Searching crystals of space group I4_1/a that contain oxygen for a chosen density

Candidates are calculated one after another until one has a density of 4.714 g/cm³, within 0.200 g/cm³. The pool holds 16 crystals of space group I4_1/a that contain oxygen. The method is PET-OMat-S in UPET.

Already known for all candidates is the mean atomic mass. It appears in the table.

```
candidate,mean atomic mass (u)
MoPbO4,61.19
ZrTiO4,33.85
SrMn2O4,37.36
WAsO4,53.79
WBiO4,76.14
ZrHfO4,55.62
WSbO4,61.60
CdNi2O4,41.97
AgO,61.93
CaNi2O4,31.64
BiSbO4,65.79
ZnCu2O4,36.64
KMoO4,33.17
HfSnO4,60.20
TaO2,70.98
LuVO4,48.32
```

The choice of candidate follows a rule for crystals of space group I4_1/a that contain oxygen. In earlier results, a higher mean atomic mass mostly came with a higher density.

1. The first candidate is CdNi2O4. Its density comes out as 6.087 g/cm³.
2. The value is too high. The search moves to a lower mean atomic mass. For KMoO4, with 33.17 u, the result is 3.208 g/cm³.
3. If the last two results are joined by a straight line, the target corresponds to a mean atomic mass of roughly 37.77 u. Among those not yet calculated, SrMn2O4 (37.36 u) is nearest, and the result is 4.664 g/cm³.

The crystal matches the target within the tolerance. No further candidates are needed.